**Crystals that contain nitrogen: looking for a suitable effective electron mass**

Among 8 crystals that contain nitrogen, the aim was to find one whose effective electron mass is 0.361 mₑ, give or take 0.030 mₑ. Each candidate was calculated in turn with rev-vdW-DF2, using VASP 6.6.1. Bear in mind that the structures were relaxed with a different method, PBEsol, before these runs.

The table below gives the band gap for each candidate, taken from earlier calculations.

```
candidate   structure  band gap (eV)
SiSnN2O            Cc          2.273
ScInN2           Pmmn          1.764
GaInC3N6          R3c          2.046
Ca12AsP3N4         Pm          1.059
InAlN2            R3m          0.862
ScInN2            R3m          1.302
SiGeN2O            Cc          3.825
ScAlInN3         P3m1          1.692
```

Among crystals that contain nitrogen, a larger band gap usually goes with a larger effective electron mass, at least in earlier results. That steered which candidates I picked. The first candidate was ScAlInN3, with an effective electron mass of 0.539 mₑ. With the result too high, I turned to Ca12AsP3N4, which has a smaller band gap (1.059 eV), and obtained 0.443 mₑ. Being above the target, this pointed towards a smaller band gap, so I took InAlN2 next, with a band gap of 0.862 eV, and got 0.136 mₑ. I've come to the end of the search without finding a match. Going by the results so far and the rule we've been searching by, the crystal we want should have a band gap between 0.862 eV and 1.059 eV, but none of the candidates I haven't yet tried falls in that range. Over three runs in all, the nearest I got was Ca12AsP3N4, at 0.443 mₑ.